Target: a density of 5.656 g/cm³, within 0.100 g/cm³, among 13 crystals of three elements. Candidates are computed one by one using PET-OMat-S+D3(BJ) in UPET 0.3.1. Known values of the mean atomic mass for the candidates:

| candidate | structure | mean atomic mass (u) |
|---|---|---|
| CsCdP | P4/nmm | 92.10 |
| BiTeCl | P6_3mc | 124.01 |
| ZrHfS6 | Pm | 57.76 |
| GaBP2 | R3m | 35.62 |
| Ga2TeSe | P6_3mc | 86.50 |
| SbAsS3 | C2/m | 58.57 |
| Li8ZrO6 | R-3 | 16.18 |
| SrSbSe3 | R-3 | 89.26 |
| GaIn2Sb3 | Cmc2_1 | 110.77 |
| TiWO5 | I4mm | 44.53 |
| Hf3TiO8 | I-42m | 59.28 |
| Li5PH2 | P4/mmm | 8.46 |
| Sn4Se5S3 | Cm | 80.49 |

Among crystals of three elements, a higher mean atomic mass has mostly gone with a higher density in earlier results. The choice follows this.

1. We start with BiTeCl, which gives 6.295 g/cm³.
2. Since the value is too high, we pick GaIn2Sb3 with its lower mean atomic mass (110.77 u) and obtain 5.604 g/cm³.

After two runs, GaIn2Sb3 gives 5.604 g/cm³ and meets the target of 5.656 g/cm³.